Search over the biaxial strain in the (001) plane for a target band gap of TiSiO4 (C2)

The biaxial strain in the (001) plane at which the band gap of TiSiO4 (C2) reaches 3.867 eV, within 0.006 eV, is sought by calculations with PBEsol in VASP 6.6.1. No settings other than 0, +0.5, +1 and +1.5 % were considered in the runs.

A first run at 0 % gives 3.898 eV.

The first run was made at the extreme setting and gave a value that is too high, so only settings on one side remain. The next run, at +0.5 %, gives 3.871 eV.

With this, the tolerance is satisfied. In total, two runs were made.